I had 10 crystals of space group P4/mmm that contain oxygen and wanted one with a maximum atomic spin moment of 1.6 μB, give or take 0.1 μB. Using SCAN in VASP 6.6.1, I calculated the maximum atomic spin moment for one candidate after another. The structures themselves come from an earlier relaxation with PBEsol.

The table below lists the density of states near the Fermi level for every candidate, taken from earlier calculations.

```
candidate  DOS within 0.2 eV of the Fermi level (states/eV per atom)
RbVO2                                                            0.7
SrCoNO2                                                          0.4
La2MnAlO6                                                        0.1
Sr2Mn2O5                                                         0.1
TiNbO4                                                           0.6
LaV2PbO5                                                         0.5
Sr2VSbO6                                                         0.2
TaRuPb2O6                                                        0.2
Ir2Pb2O5                                                         0.5
Ba2MnFeO6                                                        0.1
```

For crystals of space group P4/mmm that contain oxygen, earlier results show a clear tendency: a higher density of states near the Fermi level mostly comes with a smaller maximum atomic spin moment. I let this guide the choice.

The first candidate is Ba2MnFeO6, and its maximum atomic spin moment comes out as 3.3 μB. The result is above the target, so I picked SrCoNO2, whose density of states near the Fermi level is higher at 0.4 states/eV per atom. It gives 1.0 μB. The value is too low, so the next candidate has a lower density of states near the Fermi level: Sr2VSbO6, at 0.2 states/eV per atom, giving 1.6 μB. This crystal fits the target of 1.6 μB, and I stopped there after three runs.